# Protocol: the strain along [111] under uniaxial stress needed for a target volume per atom of Ba2ZrPbO6 (Fm-3m)

The question is at which strain along [111] under uniaxial stress the volume per atom of Ba2ZrPbO6 (Fm-3m) reaches 15.18 Å³, within 0.01 Å³. I answer it with r2SCAN calculations in the unnamed code. I can run the calculations only at the following settings: -1, -0.5, 0, +0.5 and +1 %.

I begin with a run at 0 % and obtain 15.26 Å³. So far the value is too high. It is known that stretching a crystal usually gives it more volume. I therefore choose -1 % as the next setting and obtain 15.19 Å³. With this the target is met, and I close the search after two runs.